The question here is which biaxial strain in the (001) plane brings the mean nearest-neighbour distance of Al2SnO5 (P-1) to 1.9054 Å within 0.0004 Å, and we address it with PBE in GPAW. Because the runs could be performed only at -1.6, -0.8, 0, +0.8 and +1.6 %, the search for the wanted value is restricted to these settings.

The search opens with a run at 0 %, which gives 1.9021 Å. The value so far was too low. Because stretching a crystal usually moves its atoms apart, the next run used +1.6 %, which gave 1.9053 Å. The value is therefore acceptable, and the search concludes after two runs in total.